Using PBEsol in Quantum ESPRESSO, we look through 10 crystals that contain phosphorus one by one for a Fermi velocity of 9.6 ×10⁵ m/s, within 0.2 ×10⁵ m/s. The crystal structures were relaxed beforehand with PBE. The following table lists the candidates together with their mean atomic mass, known beforehand.

| candidate | structure | mean atomic mass (u) |
|---|---|---|
| MoP | WC type | 63.5 |
| Cr2AsP | P-6m2 | 52.5 |
| TaNbP2 | Imm2 | 84.0 |
| TaNbAsP | Imm2 | 94.9 |
| InP | rock salt | 72.9 |
| SrPbP | P-6m2 | 108.6 |
| Co2PBr | P-6m2 | 57.2 |
| YPbPO | P4/mmm | 85.8 |
| SrInP | P-6m2 | 77.8 |
| Ir2P | antifluorite | 138.5 |

Among crystals that contain phosphorus, a higher mean atomic mass has mostly gone with a higher Fermi velocity in earlier results. We use this to choose the next candidate.

We start with Cr2AsP, which gives 3.2 ×10⁵ m/s. Too low, then, so we look for a higher mean atomic mass and pick Ir2P (138.5 u). The result is 9.7 ×10⁵ m/s. This crystal is the one sought, which ends the search after two runs.